The question is at which pressure the volume per atom of TiSnO3 (Amm2) reaches 11.5 Å³, within 0.1 Å³. Calculations with PBEsol in VASP 6.6.1 answer it. No runs can be made at settings other than 0, 2.5, 5 and 10 GPa.

The search starts at 0 GPa. The result is 12.4 Å³.

Status: the value is too high. Known relation: pressure lowers the volume per atom. Next setting: 5 GPa. Result: 11.9 Å³.

By a straight line through the last two points, the target lies near 9.0 GPa. 10 GPa is the nearest setting available. It yields 11.5 Å³.

The tolerance is met. The search concludes with three runs in total.